Target: an electron affinity of 4.16 eV within 0.06 eV, among 12 sheets that contain molybdenum. Each candidate was calculated individually with r2SCAN+D3(BJ) using the unnamed plane-wave code. The candidates and their mean nearest-neighbour distances, as obtained in earlier calculations, are as follows.

```
candidate,form,mean nearest-neighbour distance (Å)
WMoTe4,single layer,2.720
MoS2,single layer,2.402
WMo2S6,single layer,2.401
CdMoTeO6,2 layers,1.860
MoSeS,4 layers,2.440
WMoO4,5 layers,2.018
MoTeSe,3 layers,2.597
NbReMoS6,single layer,2.399
VMoO5,single layer,1.706
WMoTe2S2,2 layers,2.506
WMoSe2S2,single layer,2.444
Mo5Te2Se8,2 layers,2.547
```

Earlier results for sheets that contain molybdenum show that those with a larger mean nearest-neighbour distance mostly have a smaller electron affinity. This trend guided the choice of candidates.

The first candidate is MoS2, with an electron affinity of 4.37 eV. Too high. Moving to a larger mean nearest-neighbour distance, the next candidate is Mo5Te2Se8 (2.547 Å), which yields 3.92 eV. The linear estimate from the last two results is a mean nearest-neighbour distance of about 2.470 Å. The closest remaining candidate is WMoSe2S2, with 2.444 Å, and it yields 4.05 eV. The result is too low. The next candidate, MoSeS, has a smaller mean nearest-neighbour distance (2.440 Å) and gives 4.18 eV. This crystal is the one sought, and the search ends after four runs.